### Matching a target mean nearest-neighbour distance within crystals of space group Pm that contain oxygen

Search among 12 crystals of space group Pm that contain oxygen for a mean nearest-neighbour distance of 1.971 Å within 0.020 Å, calculating one candidate at a time with MACE-MPA-0 in MACE 0.3.16. Candidates and their known mean atomic mass:

| candidate | mean atomic mass (u) |
|---|---|
| Be3CdO4 | 25.43 |
| HfTi2TaO8 | 48.60 |
| WPbO5 | 67.29 |
| BaZr2PbO6 | 62.30 |
| BaHf2PbO6 | 79.75 |
| ScAl2InCd2O8 | 40.47 |
| ZnBe3O4 | 19.55 |
| BaTi2PbO6 | 53.63 |
| HfSi2GeO8 | 36.27 |
| ZnGa2In2CuO8 | 44.71 |
| Ba4ZnCd3Se4O4 | 83.24 |
| SiGeSn2O8 | 38.84 |

Earlier results for crystals of space group Pm that contain oxygen show that those with a higher mean atomic mass mostly have a larger mean nearest-neighbour distance. This guides the choice.

Run 1 is HfSi2GeO8, with mean nearest-neighbour distance at 1.847 Å.

The result is too low, so HfTi2TaO8 follows, its mean atomic mass higher at 48.60 u. Result 1.983 Å.

This crystal meets the target of 1.971 Å within tolerance. Search ends.